The pressure giving a band gap of 6.0 eV ± 0.1 eV for Cl (Cmce) is sought. Runs are made with QSGW in VASP 6.6.1. The crystal structures had been relaxed beforehand with HSE06+D3. Only the settings 0, 1.5, 3 and 6 GPa are available for calculation.

At 0 GPa, 7.4 eV is obtained. The first run was made at an end of the available range and gave a value that was too high, so only settings on one side remain. 3 GPa was run next and gave 6.4 eV. Not far enough yet. The next run is at 6 GPa: 6.0 eV. This is within the tolerance, and the search ends.